For AlSb (zinc blende), we are looking for the shear strain between [001] and [110] that gives a mean nearest-neighbour distance of 2.659 Å within 0.001 Å. Each run is a PBEsol calculation in ABINIT. The available settings are 0, +1.8, +3.6 and +5.4 %, and nothing in between can be run.

First up is the run at 0 %, which gives 2.667 Å. A value that is too high from the very end of the range narrows things down to one side. Our next run therefore used +3.6 %, and it returned 2.651 Å. A linear estimate from the last two runs points to about +1.8 %. The nearest available setting is +1.8 %, and it gives 2.659 Å. This is close enough to the target of 2.659 Å, and we stop after three runs.